Aim of this series: pick out, from 8 films with (100) faces, a crystal with an ionisation energy of 4.91 eV within 0.05 eV, calculating one candidate at a time with r2SCAN in VASP.

Known from previous calculations, the band gap of the candidates was as follows.

```
candidate         crystal structure             film  band gap (eV)
GaTlSe2(100)                 I4/mcm            8.0 Å          1.200
Al2Ga3Sb4As(100)               Imm2            6.4 Å          0.204
AlIn2SbAs2(100)                Imm2            6.4 Å          0.529
Li2GeO3(100)                 Cmc2_1           14.5 Å          4.484
Si3Sn(100)                   Pmn2_1  4.0 Å, H-capped          2.235
GaAlN2(100)                  Pca2_1           10.9 Å          2.583
Hg5TeSe4(100)                 I-4m2            8.8 Å          0.743
Sc2GaN3(100)                 Cmc2_1           10.7 Å          1.380
```

The next candidate was chosen using earlier results for films with (100) faces, in which a larger band gap mostly came with a higher ionisation energy.

First candidate: GaAlN2(100). Its ionisation energy came out as 5.84 eV.

Above target, so the search went to GaTlSe2(100), whose band gap of 1.200 eV is smaller. Result: 6.10 eV.

For GaTlSe2(100), the result moved away from the target, against the expected trend. The band gap alone did not settle it. The search was continued. Since the value was too high, the next candidate needed a smaller band gap. Al2Ga3Sb4As(100), at 0.204 eV, was run and gave 4.93 eV.

The value fell within the tolerance, so the search ended with this crystal.